The target is a minimum direct gap of 1.446 eV, with a tolerance of 0.200 eV. There are 9 crystals that contain nitrogen to choose from. We calculate them one at a time, with HSEsol in VASP. The structures used here were not relaxed with the same method. They were relaxed beforehand with r2SCAN.

Each candidate has a known mean atomic mass. The following table lists them.

```
candidate,structure,mean atomic mass (u)
TaNO,P2_1/c,70
ScGa2InN4,P4mm,44
Sr2CrN3,P-1,45
SiGe5N8,Pm,36
NbPbNO2,P4/mmm,69
CN,Pnnm,13
InN,rock salt,64
Hf2N2O,C2/m,80
MgCN2,R-3m,16
```

For crystals that contain nitrogen, a higher mean atomic mass mostly goes with a smaller minimum direct gap. Earlier results show this. It helps us pick the next candidate.

First we calculate ScGa2InN4. The result is 2.102 eV. The target is lower than this. We move to a crystal with a higher mean atomic mass. That is Sr2CrN3, at 45 u. The result is 2.021 eV. The result is above what we want. We turn to InN, which has a higher mean atomic mass of 64 u. Its calculation gives 1.758 eV. This result is too high. So we pick a crystal with a higher mean atomic mass. We choose NbPbNO2, whose mean atomic mass is 69 u. It gives 0.693 eV. This search ends without finding the wanted crystal. The results so far narrow the mean atomic mass down to a range. The search rule narrows it in the same way. That range runs from 64 u to 69 u. No untried candidate has a mean atomic mass inside it. The closest we came was InN, at 1.758 eV.